**On the biaxial strain in the (010) plane required for a specified mean nearest-neighbour distance in SiGe (Pmma)**

For SiGe (Pmma), the biaxial strain in the (010) plane is to be found at which the mean nearest-neighbour distance equals 2.402 Å within 0.002 Å. To this end, a series of calculations is performed in GPAW with PBEsol. Runs were possible at 0, +1, +2 and +3 % only, and the discussion below is confined to these settings.

The search begins at 0 %, where the result is 2.388 Å. At +1 %, the calculation gives 2.401 Å. This setting was selected because the preceding value was too low and because stretching a crystal usually moves its atoms apart. As this value is within the tolerance of the target, the search is concluded, having required two runs in total.